**Finding a suitable density of states near the Fermi level among crystals that contain tungsten**

One by one, 13 crystals that contain tungsten are calculated with HISS in the unnamed plane-wave code, with the goal of finding a density of states near the Fermi level of 0.39 states/eV per atom within 0.01 states/eV per atom. The geometries were taken from an earlier relaxation with r2SCAN.

Each candidate's mean atomic mass, known beforehand, appears in the table below.

```json
[
  {"candidate": "VW2Si6", "structure": "Fmmm", "mean atomic mass (u)": 65.2},
  {"candidate": "PtIrWMo", "structure": "Pmmm", "mean atomic mass (u)": 166.8},
  {"candidate": "Ta2NbWSi4", "structure": "Pmm2", "mean atomic mass (u)": 93.9},
  {"candidate": "Ti2WMoSi4", "structure": "Pmm2", "mean atomic mass (u)": 61.0},
  {"candidate": "WMo2", "structure": "P4/mmm", "mean atomic mass (u)": 125.2},
  {"candidate": "HfWSi", "structure": "Ima2", "mean atomic mass (u)": 130.1},
  {"candidate": "RhIrWMo", "structure": "Pmmm", "mean atomic mass (u)": 143.7},
  {"candidate": "Ni2W", "structure": "Cmcm", "mean atomic mass (u)": 100.4},
  {"candidate": "HfTi2WSi4", "structure": "Pmm2", "mean atomic mass (u)": 71.3},
  {"candidate": "Ir2W", "structure": "Cmcm", "mean atomic mass (u)": 189.4},
  {"candidate": "NbWSi2C4", "structure": "P3m1", "mean atomic mass (u)": 47.6},
  {"candidate": "WMoSi2Ge2", "structure": "Cmmm", "mean atomic mass (u)": 80.2},
  {"candidate": "W2MoSi6", "structure": "Fmmm", "mean atomic mass (u)": 70.2}
]
```

Earlier results for crystals that contain tungsten show that those with a higher mean atomic mass mostly have a higher density of states near the Fermi level. This trend guides the choice among the candidates. The search starts with WMo2, whose density of states near the Fermi level is found to be 0.35 states/eV per atom. Being below the target, this result leads us to RhIrWMo, which has a higher mean atomic mass of 143.7 u. The calculation returns 0.33 states/eV per atom. The result for RhIrWMo moved away from the target, against the rule of thumb, so the mean atomic mass is evidently not all that matters. The search continues. As the value is too low, the next candidate should have a higher mean atomic mass. For PtIrWMo, with 166.8 u, the calculation gives 0.36 states/eV per atom. That falls short of the target, which points to a higher mean atomic mass. The next candidate is Ir2W (189.4 u), and it yields 0.39 states/eV per atom. Since this result falls within the tolerance, this is the crystal that was sought, found after four runs.